**Crystals of space group P4mm screened by formation energy**

Which of 15 crystals of space group P4mm has a formation energy of −0.4162 eV/atom, within 0.1000 eV/atom? We calculate the formation energy with r2SCAN in VASP, one candidate at a time.

Earlier calculations give the mean nearest-neighbour distance of each candidate. Here they are.

| candidate | mean nearest-neighbour distance (Å) |
|---|---|
| MgZnO2 | 2.107 |
| NiIrSi2 | 2.352 |
| Ba2HfTiO6 | 2.145 |
| NaTiO3 | 1.960 |
| Al5CoNi3Cu | 2.476 |
| Nb2Mo2Si7Ge | 2.628 |
| CuPtMo2 | 2.637 |
| Co2Pd2Si5Ge | 2.504 |
| TiWSi2Ge2 | 2.667 |
| MnCr3GaIn | 2.468 |
| KTiO3 | 2.020 |
| Al3NiPtIr | 2.551 |
| In4Ag3Sn | 3.058 |
| NaSr2SiCl | 2.989 |
| Ta2CuRu | 2.655 |

Earlier results for crystals of space group P4mm link the two properties: a larger mean nearest-neighbour distance mostly comes with a higher formation energy. This holds for crystals of space group P4mm, and we use it to guide the choice.

First up is MnCr3GaIn, with a formation energy of 0.2975 eV/atom.

This is too high, so we go to a crystal with a smaller mean nearest-neighbour distance. That is NiIrSi2, with 2.352 Å. Its result is −0.4754 eV/atom.

It meets the target within the tolerance. We have found our crystal.